**Search over biaxial strain in the (100) plane for a wanted maximum atomic spin moment in MnFe2Ni9 (Cmmm)**

At which biaxial strain in the (100) plane does the maximum atomic spin moment of MnFe2Ni9 (Cmmm) reach 3.20 μB, within 0.01 μB? Answered by PBEsol calculations in Quantum ESPRESSO. Settings other than -1.5, 0, +1.5 and +3 % cannot be run.

The first setting, 0 %, gives 3.15 μB. Below target, direction unknown. Second run at +3 %: 3.21 μB. The target of 3.20 μB is met within tolerance, so the search stops here. For exactly 3.20 μB, interpolation between runs gives about +2.50 %.